The question was which of 10 crystals of three elements had a density of 4.519 g/cm³, within 0.300 g/cm³. The density was calculated for one candidate at a time with PBE in VASP 6.6.1. The following table gives the known mean atomic mass of each candidate.

```
candidate                  mean atomic mass (u)
LiMg2Zn (Heusler)                          30.2
NdAlGe (I4_1md)                            81.3
Zn3Te2Se (Imm2)                            88.4
Si5GeP8 (Cc)                               32.9
MoSeO2 (P4/mmm)                            51.7
RuPbO3 (cubic perovskite)                  71.3
ZrNb3O8 (Cm)                               41.5
PbSnS3 (Pnma)                              84.4
HfSiO4 (P2_1)                              45.1
Hf4Si3Ge (P2/m)                           108.9
```

Earlier results for crystals of three elements showed that those with a higher mean atomic mass mostly had a higher density, and this guided the choice of candidates.

1. The search began with Si5GeP8, which gave 2.619 g/cm³.
2. The value lay below the target, so MoSeO2, with a higher mean atomic mass (51.7 u), followed. It gave 4.695 g/cm³.

As this crystal met the target of 4.519 g/cm³, it was taken as the result of the search.